**Choosing the shear strain between [110] and [001] that gives CdSiAs2 (I-42d) a wanted mean nearest-neighbour distance**

The question is at which shear strain between [110] and [001] the mean nearest-neighbour distance of CdSiAs2 (I-42d) reaches 2.4241 Å, within 0.0005 Å. Calculations with PBEsol in the unnamed code answer it. The only settings that can be computed are 0, +1.5, +3 and +4.5 %.

At 0 %, the first run gives 2.4304 Å.

With the starting setting at the edge of what is available and its result above the target, the search can only proceed in one direction. It moves to +3 %, where the calculation returns 2.4240 Å.

The result lies within the tolerance. The search took two runs in total.